To find the biaxial strain in the (001) plane that brings the in-plane stress of Zr2TiSiO8 (I-4m2) to 3.4 GPa within 0.6 GPa, a series of PBE calculations was run in Quantum ESPRESSO 7.5. Calculations are, however, available only at -2, -1, +1 and +2 %, so the answer must be drawn from these settings alone.

We begin at +2 %, which gives 5.8 GPa. Because more stretching needs more tensile stress, a value that is too high indicates which side of the range to explore. The next run, at +1 %, yields 3.1 GPa. As this is within the tolerance of the target, the search is complete, having required two runs in all.